Calculations with HSE06 in VASP 6.6.1 are used to find which of 12 crystals of space group I-4 has a minimum direct gap of 7.61 eV, within 0.20 eV. They are made for one candidate at a time.

We begin from the mean nearest-neighbour distance of the candidates, available from earlier calculations and listed below.

| candidate | mean nearest-neighbour distance (Å) |
|---|---|
| GeCO4 | 1.445 |
| ZnAg2SiTe4 | 2.615 |
| AlGaAu2Se4 | 2.462 |
| InCdAgSiSe4 | 2.634 |
| Cu2ZnSnSe4 | 2.459 |
| CdCuAgSiSe4 | 2.404 |
| CdCuAgSiTe4 | 2.616 |
| LiCdAgSiSe4 | 2.410 |
| SiGeO4 | 1.636 |
| Mg2SiSnAs4 | 2.455 |
| MgHgSn2As4 | 2.622 |
| CdAgAuSiSe4 | 2.426 |

In earlier results for crystals of space group I-4, the crystals whose mean nearest-neighbour distance is larger mostly have a minimum direct gap that is smaller. This trend guides the choice.

We begin with CdCuAgSiTe4 and obtain 1.16 eV.

The result lies below the target. We therefore turn to a crystal with a smaller mean nearest-neighbour distance, namely SiGeO4 (1.636 Å), and obtain 6.85 eV.

A straight line through the last two points meets the target at a mean nearest-neighbour distance of about 1.505 Å. The nearest candidate left, GeCO4 with 1.445 Å, gives 7.52 eV.

Since the result is within the tolerance, the search has found its crystal.